Which of these 11 tin-doped crystals has a substitution energy of 0.74 eV, within 0.10 eV? We find out by calculating one candidate after another with r2SCAN in the unnamed plane-wave code.

For every candidate, the distance to the site's neighbours is available from earlier calculations. They are listed below.

```json
[
  {"candidate": "AlAgTe2", "crystal structure": "I-42d", "defect": "Sn-doped, cell of 32 atoms", "mean distance to neighbours (Å)": 2.6754},
  {"candidate": "In2SbAs", "crystal structure": "P3m1", "defect": "Sn-doped, cell of 36 atoms", "mean distance to neighbours (Å)": 2.7667},
  {"candidate": "Sc9Al3O2", "crystal structure": "P-3m1", "defect": "Sn-doped, cell of 28 atoms", "mean distance to neighbours (Å)": 3.1351},
  {"candidate": "V2O3", "crystal structure": "R-3c", "defect": "Sn-doped, cell of 40 atoms", "mean distance to neighbours (Å)": 2.0653},
  {"candidate": "Si5Ge3C2", "crystal structure": "Cm", "defect": "Sn-doped, cell of 30 atoms", "mean distance to neighbours (Å)": 2.4638},
  {"candidate": "ZnSb", "crystal structure": "Pbca", "defect": "Sn-doped, cell of 32 atoms", "mean distance to neighbours (Å)": 2.7257},
  {"candidate": "Sr2InPd2", "crystal structure": "C2/c", "defect": "Sn-doped, cell of 30 atoms", "mean distance to neighbours (Å)": 2.7533},
  {"candidate": "IrGe4", "crystal structure": "P3_121", "defect": "Sn-doped, cell of 30 atoms", "mean distance to neighbours (Å)": 2.6875},
  {"candidate": "Sc3InN4", "crystal structure": "C2/m", "defect": "Sn-doped, cell of 48 atoms", "mean distance to neighbours (Å)": 2.2357},
  {"candidate": "Zn2AlCuTe4", "crystal structure": "I-42m", "defect": "Sn-doped, cell of 40 atoms", "mean distance to neighbours (Å)": 2.9118},
  {"candidate": "MgSiN2", "crystal structure": "Pna2_1", "defect": "Sn-doped, cell of 32 atoms", "mean distance to neighbours (Å)": 2.0202}
]
```

For tin-doped crystals, earlier results point one way: a larger distance to the site's neighbours mostly comes with a lower substitution energy. The choice of candidate follows this.

1. Starting with Sn-doped Sr2InPd2, we get a substitution energy of -0.32 eV.
2. Since that is too low, we pick a crystal with a smaller distance to the site's neighbours, namely Sn-doped Si5Ge3C2 at 2.4638 Å. It gives 1.38 eV.
3. Join the last two results with a straight line and the target falls at a distance to the site's neighbours near 2.5728 Å. We take Sn-doped AlAgTe2, with 2.6754 Å, and get 2.28 eV.
4. The rule of thumb fails for Sn-doped AlAgTe2: its result moves away from the target. The distance to the site's neighbours is not the whole story, and we keep going. Since that is too high, we pick a crystal with a larger distance to the site's neighbours, namely Sn-doped ZnSb at 2.7257 Å. It gives 0.76 eV.

That settles it. This crystal is the one looked for.